## Reaching a set lattice parameter c in TaCuAg2Te4 (P-42m) by changing the pressure

Target: a lattice parameter c of 5.91 Å for TaCuAg2Te4 (P-42m), with a tolerance of 0.02 Å. We vary the pressure and calculate each case with HSE06 in VASP. The available runs are at 0, 1.5, 3 and 6 GPa only.

The first calculation is at 0 GPa, and it gives 6.10 Å.

The value so far is too high. Since pressure usually shortens the lattice parameters, the next setting to try is 1.5 GPa, and it gives 5.99 Å.

Drawing a line through the last two points puts the target near 2.6 GPa. We take 3 GPa, the closest option, and get 5.90 Å.

That lands within the tolerance around the target 5.91 Å, and we stop.